**The volume per atom of crystals that contain antimony and a search for a target value**

There are 12 crystals that contain antimony to choose from, and the one wanted has a volume per atom of 17.06 Å³, to within 0.60 Å³. Its volume per atom is found by calculations with PBE in VASP 6.6.1, done for one candidate after another.

Before the search starts, the mean atomic mass of each candidate is known. The values are given below.

| candidate | structure | mean atomic mass (u) |
|---|---|---|
| InAu2Sb | P-6m2 | 158 |
| AlIn5Sb4As2 | P3m1 | 103 |
| Tl5BiSb4 | I-4m2 | 172 |
| Al6BiSb5 | P-4m2 | 82 |
| Ga7Sb3AsP3 | R3 | 73 |
| Al4In4SbAs7 | Pm | 76 |
| B2SbN3 | Cm | 31 |
| Ti5CoSb2 | I4/mcm | 68 |
| AlGa4Sb4As | Cm | 87 |
| Ti2Cr2FeSb2 | I4/m | 71 |
| Al2Ga3InSb4As2 | Cm | 85 |
| AgSbTeSe | P3m1 | 109 |

For crystals that contain antimony, previous calculations suggest that a higher mean atomic mass usually goes together with a larger volume per atom. The search made use of this trend. The first calculation is for Al6BiSb5 and gives 30.72 Å³. The value is too high. The next choice is therefore B2SbN3, which has a lower mean atomic mass of 31 u, and its result is 15.19 Å³. The result lies below the target, so Ti5CoSb2 is tried next, as its mean atomic mass is higher (68 u). It gives 17.40 Å³. This matches the target of 17.06 Å³ within the tolerance, so the search among the crystals ends here.